We search 11 crystals that contain titanium for a minimum direct gap of 5.48 eV within 0.20 eV. The minimum direct gap of each candidate is calculated separately with HSE06 in the unnamed plane-wave code.

The formation energy of each candidate is known from earlier calculations. The values are listed below.

```
candidate    structure  formation energy (eV/atom)
Ti2SiGeO8        I-4m2                       −2.59
ZrTiO4              Pc                       −3.38
TiZnO3             R-3                       −2.54
Ti4PdPt3Ge4      P-43m                       −0.97
Zr2HfTiO8         Cmm2                       −3.45
TiGeP2O             Cc                       −0.77
Ti2N2O          I4/mmm                       −2.11
Ba3Zr2TiO9       P-3m1                       −3.35
CaTiF6           Fm-3m                       −3.83
Ti3Pb2O8          C2/m                       −2.57
MgTiF6             R-3                       −3.67
```

Earlier results are available for crystals that contain titanium. They show that the minimum direct gap mostly falls as the formation energy rises, so a higher formation energy points to a smaller minimum direct gap. This guides the selection. The first calculation, for CaTiF6, gives 7.13 eV. This result is too high, so the next candidate should have a higher formation energy. It is Ti3Pb2O8, with a formation energy of −2.57 eV/atom, and gives 3.33 eV. From a straight line through the last two results, the target lies at a formation energy of about −3.28 eV/atom. The next candidate is Ba3Zr2TiO9, with −3.35 eV/atom. Its result is 4.31 eV. Since the value is too low, MgTiF6 is taken next for its lower formation energy of −3.67 eV/atom. The result is 6.94 eV. A linear estimate gives a formation energy of about −3.49 eV/atom. Among the remaining candidates, Zr2HfTiO8 comes closest at −3.45 eV/atom. It gives 4.37 eV. By the search rule and the results so far, the wanted crystal should have a formation energy from −3.67 eV/atom to −3.45 eV/atom. Among the untried candidates, none has a formation energy in this range. The search therefore ends here. The closest result is 4.37 eV, obtained for Zr2HfTiO8.